Task: find which of 10 crystals with the wurtzite structure has an elastic constant C12 of 48.21 GPa within 4.00 GPa, calculating the elastic constant C12 with PBEsol in the unnamed plane-wave code for one candidate at a time. Earlier calculations give the formation energy of each candidate:

```
candidate  formation energy (eV/atom)
CdO                           -1.0156
AlN                           -1.4726
ZnO                           -1.4681
CdSe                          -0.5681
GaN                           -0.5875
TaN                           -0.8839
GePb                           0.3127
CuO                           -0.4417
AlAs                          -0.4342
AlP                           -0.5763
```

In earlier results for crystals with the wurtzite structure, formation energies and elastic constants C12 mostly move in opposite directions, a higher formation energy going with a lower elastic constant C12. This guides the choice.

Start with GePb: 29.28 GPa.

The result is too low. AlAs, with the lower formation energy of -0.4342 eV/atom, follows and gives 50.43 GPa.

This matches 48.21 GPa within the tolerance, so this crystal is the one looked for.